The task is to find which of 12 crystals that contain silicon has a minimum direct gap of 5.7 eV, within 0.2 eV. The minimum direct gap is calculated for one candidate at a time, with PBEsol in Quantum ESPRESSO.

Earlier calculations give the mean nearest-neighbour distance for every candidate. They are listed below.

```
candidate	structure	mean nearest-neighbour distance (Å)
ZrSiO4	Cmmm	1.8519
HfSiGe2O8	I-4	1.7759
SiSnC2	P-4m2	1.9810
SiO2	I-4m2	1.6217
Cd2SiSnP4	I-4	2.3614
Zr2HfSiO8	C2/m	1.9148
NbCoSi	half-Heusler	2.4121
Mg2TiSiO6	R3	1.8539
LaTaSi2O8	I-4m2	1.7401
Si3Ge5SnPb	P1	2.4550
Mg2MoSiO7	Cm	1.7591
SiCO4	P6_3	1.4140
```

The choice of candidates is guided by earlier results. For crystals that contain silicon, those with a larger mean nearest-neighbour distance mostly have a smaller minimum direct gap. The first candidate is NbCoSi. Its minimum direct gap comes out as 1.1 eV. The value is below the target. The next candidate should have a smaller mean nearest-neighbour distance. SiO2 has 1.6217 Å, and it gives 5.8 eV. The target of 5.7 eV is reached within the tolerance. This crystal is the answer, found after two runs.